The aim is to find, among 9 crystals that contain germanium, one with a band gap of 1.231 eV within 0.200 eV. Candidates are calculated one after the other with PBEsol in CP2K. The structures used here had been relaxed with r2SCAN in a previous step. The known mean atomic mass of the candidates is as follows.

<table>
<tr><th>candidate</th><th>mean atomic mass (u)</th></tr>
<tr><td>ScAlGeO (R-3m)</td><td>40.14</td></tr>
<tr><td>Y2SiGeO7 (Cm)</td><td>35.50</td></tr>
<tr><td>ZrHf2GeO8 (Cm)</td><td>54.07</td></tr>
<tr><td>GeSnO4 (I-4m2)</td><td>42.56</td></tr>
<tr><td>Si3GeO8 (P2)</td><td>23.74</td></tr>
<tr><td>ZrTiGe2O6 (I4mm)</td><td>38.03</td></tr>
<tr><td>BaPtGe (P2_13)</td><td>135.01</td></tr>
<tr><td>MgZnSi2GeO8 (Cm)</td><td>26.65</td></tr>
<tr><td>ZnCdSiGeO6 (R3)</td><td>37.45</td></tr>
</table>

The choice is guided by earlier results for crystals that contain germanium, in which a higher mean atomic mass mostly coincides with a smaller band gap.

The first candidate is ZrTiGe2O6, with a band gap of 1.493 eV.

This is too high, so a crystal with a higher mean atomic mass is next: GeSnO4, with a mean atomic mass of 42.56 u. It gives 1.288 eV.

The crystal matches the target value 1.231 eV within the tolerance, which ends the search.